Search over biaxial strain in the (001) plane for a target effective electron mass in Si3Sn9O16 (C222)

Using r2SCAN in VASP 6.6.1, the biaxial strain in the (001) plane is varied until the effective electron mass of Si3Sn9O16 (C222) lies within 0.01 mₑ of 0.48 mₑ. Runs are possible at -1.5, 0, +1.5 and +3 % only, so the answer has to be one of these settings.

Starting at +1.5 %, the calculation gives 0.53 mₑ. This is too high, and one run does not show which way to go, so a second run is made at +3 %. It gives 0.57 mₑ.

Linear estimation from the last two runs gives about -0.4 %. At 0 %, the closest setting available, the result is 0.50 mₑ. The last two runs, joined by a straight line, point to about -0.9 %. The run is made at -1.5 %, the nearest available setting, with a result of 0.48 mₑ. This is within the tolerance, and the search ends after four runs.